**Matching a prescribed Young's modulus within a set of crystals of space group R3m**

Which of 14 crystals of space group R3m has a Young's modulus of 197.5 GPa, within 6.0 GPa? I calculate the Young's modulus candidate by candidate with MACE-MPA-0 in MACE 0.3.16.

Before starting, I collect the known volume per atom of each candidate from earlier calculations in a table.

```
candidate    volume per atom (Å³)
CdAl2O4                    11.265
Ga2In3Sb4As                32.373
Al4GaSb5                   29.888
Zr2Hf2C3N                  12.622
InAu2Sn2Pb                 26.633
InB4Sb5                    21.170
TaNb3P3C                   14.937
Al3CoCu3                   12.937
In2Cd3O6                   15.622
MgSeO                      16.442
GaIn3Sb4                   34.536
TiTaNb2Co8                 12.696
SiGe7Sn2                   25.269
Zr4NiPt3Ge4                19.185
```

Guide for the search: among crystals of space group R3m, earlier results show that a larger volume per atom mostly comes with a lower Young's modulus.

I begin with InB4Sb5 and obtain a Young's modulus of 74.3 GPa.

With the result below the target, I go to a smaller volume per atom and calculate Zr2Hf2C3N (12.622 Å³). It gives 456.6 GPa.

Drawing a straight line through the last two results gives a volume per atom of about 18.415 Å³ for the target. Of those left, Zr4NiPt3Ge4 is closest, at 19.185 Å³. The result is 153.9 GPa.

The linear estimate points to a volume per atom of about 18.240 Å³. I take MgSeO, whose volume per atom of 16.442 Å³ is nearest among the remaining ones, and get 56.0 GPa.

For MgSeO, the value went the wrong way, contrary to the rule of thumb, so the volume per atom does not decide everything. I go on. Since the result falls short of the target, I choose TiTaNb2Co8, with a smaller volume per atom of 12.696 Å³. It yields 195.7 GPa.

With this crystal the target is met, and I end the search after five runs.